The task is to find, among 12 crystals that contain lanthanum, one whose formation energy equals -2.234 eV/atom within 0.100 eV/atom. Each candidate is calculated in turn with SevenNet 0.13.0 at the SevenNet-l3i5 level.

The mean atomic mass of each candidate is already known and is listed below.

```
candidate  structure  mean atomic mass (u)
La2Zr2O7       Fd-3m                    52
LaAuGe        P6_3mc                   136
LaScAu2O4       C2/m                    80
KLaTa2O6      P4/mmm                    64
LaYSc2O6        P3m1                    41
La3ScO6         Amm2                    56
Ba2LaNbO6     P4/mmm                    60
LaScO3          Pnma                    46
LaZn2Al2       P-3m1                    65
LaIr3Si2      P6/mmm                   129
La2Se2O         Pnma                    90
CaLaAlO4        I4mm                    39
```

For crystals that contain lanthanum, a higher formation energy has mostly been found together with a higher mean atomic mass in earlier results, and candidates are chosen on this basis.

A first calculation is made for LaScO3, giving -3.537 eV/atom. Too low a value calls for a higher mean atomic mass, and LaScAu2O4, with 80 u, is calculated next, yielding -2.167 eV/atom. This is the crystal that was sought, and the search ends after two runs.